We search for the biaxial strain in the (001) plane that brings the volume per atom of Pd2Pt2Si3Ge (Pm) to 14.915 Å³ ± 0.030 Å³. All runs use PET-OMAD-S in UPET 0.3.1. Calculations can be done at -2, -1, 0, +1 and +2 % only.

First run: +2 %, giving 15.336 Å³. The last result is too high, and stretching a crystal usually gives it more volume. The next setting is 0 %. It yields 15.045 Å³. A straight line through the last two runs reaches the target at about -0.9 %. The nearest available setting is -1 %. It gives 14.905 Å³. This is within the tolerance, so the search ends.